The maximum zone-centre phonon frequency without LO shift of CeO (rock salt) as a function of the biaxial strain in the (111) plane

Using SevenNet 0.13.0 with SevenNet-0, we search for the biaxial strain in the (111) plane at which the maximum zone-centre phonon frequency without LO shift of CeO (rock salt) comes to 269 cm⁻¹ within 1 cm⁻¹. The choice is restricted to the settings -1.5, -1, -0.5 and 0 %, since runs are possible at these values only.

Our first run is at 0 % and gives 249 cm⁻¹.

Next came -1 %, which gave 262 cm⁻¹. It was chosen because the first run, made at the outermost setting, had produced a value that was too low, leaving only the settings on one side.

A linear estimate from the last two results puts the target near -1.54 %. We therefore run at -1.5 %, the closest available setting, and obtain 269 cm⁻¹.

With the result inside the tolerance around the target of 269 cm⁻¹, the search is complete.